The search looks for the share of Zn replaced by Cd that brings the formation energy of MgZn3O4 (Amm2) to −1.52 eV/atom within 0.02 eV/atom, using PBEsol calculations in VASP. Runs are possible only at 0, 33.3, 66.7 and 100 %.

The search starts at 100 % with a result of −1.41 eV/atom. The first run was made at an end of the range, and its value exceeds the target. This leaves settings on one side only, and 33.3 %, run next, gives −1.64 eV/atom.

A straight line through the last two runs reaches the target at about 68 %. The nearest available setting, 66.7 %, gives −1.53 eV/atom. With this result inside the tolerance, the search for −1.52 eV/atom is complete.